Wanted is the share of La replaced by Y at which the density of states near the Fermi level of LaS (rock salt) comes to 0.558 states/eV per atom, give or take 0.006 states/eV per atom. The answer comes from calculations with PBE in VASP. Results can be obtained at 0, 33.3, 66.7 and 100 % only.

A first calculation at 100 % yields 0.447 states/eV per atom. The first run used a setting at one end of the range. Its value was too low. Only settings on one side remain. The next run uses 66.7 %. It gives 0.499 states/eV per atom.

Joined by a straight line, the last two runs reach the target at about 29 %. So the next run is at 33.3 %, the nearest setting available. It gives 0.532 states/eV per atom. By a straight line through the last two results, the target lies at about 7 %. The nearest setting available is 0 %. There the result is 0.557 states/eV per atom. This is within the tolerance of the target. The search ends with four runs in total.